Control of the volume per atom of GaP (wurtzite) through the pressure

Calculations with SevenNet at the SevenNet-0 level were used to find the pressure for which the volume per atom of GaP (wurtzite) lies within 0.030 Å³ of 20.680 Å³. Only a fixed set of settings could be run, namely 0, 0.5, 1, 1.5 and 2 GPa.

A first run at 0 GPa resulted in 20.875 Å³. It is known that pressure lowers the volume per atom. Because the current value was too high, this pointed to 0.5 GPa as the next setting, and the run there gave 20.732 Å³. Going further in the same direction, to 1 GPa, gave 20.593 Å³. The search ended without a match. The target of 20.680 Å³ falls between the results for the neighbouring settings 0.5 GPa and 1 GPa, but both lie outside the tolerance. I report 0.5 GPa as the closest, at 20.732 Å³, and linear interpolation places the target near 0.69 GPa.